# Control of density in TaNb3Co8 (R3m) by biaxial strain in the (0001) plane

The aim is to find the biaxial strain in the (0001) plane that brings the density of TaNb3Co8 (R3m) to 9.973 g/cm³ with a tolerance of 0.020 g/cm³. Calculations are carried out at the CHGNet 0.3.0 level in the chgnet package. No settings other than -3, -1.5, 0, +1.5 and +3 % were included in the calculations.

The search begins at -3 %, where the value is 10.327 g/cm³.
The result to date is too high. It is established that stretching a crystal usually lowers its density, so the search continues with 0 %, for which a value of 10.085 g/cm³ is obtained.
The last two runs, joined by a straight line, indicate a setting of about +1.4 %. The nearest available choice is +1.5 %, returning 9.984 g/cm³.
The result agrees with 9.973 g/cm³ to within the tolerance, so the search ends here, after three runs in total.